To find out which share of Pb replaced by Ge brought the volume per atom of SnPb3Se4 (Pm-3m) to 23.996 Å³ (within 0.300 Å³), I did a series of calculations in MACE 0.3.16 with MACE-MPA-0. Only the settings 0, 33.3, 66.7 and 100 % were available for runs, so I could not check anything in between.

My first run was at 33.3 %. It gave 27.929 Å³. Too high, and one point was not enough to know the direction. A second run at 66.7 % gave 26.007 Å³. Still not far enough, though the direction was right, so I continued to 100 %. That gave 23.897 Å³. Since that was close enough to 23.996 Å³, no further runs were needed.